## Data for BiSb3Te6 (single layer): mean nearest-neighbour distance against biaxial strain in its plane

Calculations with PBE+D3(BJ) in CP2K were used to determine the biaxial strain in its plane at which the mean nearest-neighbour distance of BiSb3Te6 (single layer) reaches 3.0510 Å, within 0.0007 Å. No settings other than 0, +0.5, +1 and +1.5 % were considered in the calculations.

The first run, at 0 %, gives 3.0370 Å.

The next run used +0.5 %, which gave 3.0418 Å. This setting was chosen on the side indicated by physics, since stretching a crystal usually moves its atoms apart and the preceding value was too low.

The target is estimated at about +1.46 % by a straight line through the two latest runs. The nearest setting that can be used is +1.5 %, and it gives 3.0510 Å.

The deviation from the target is within the tolerance. The search was therefore closed.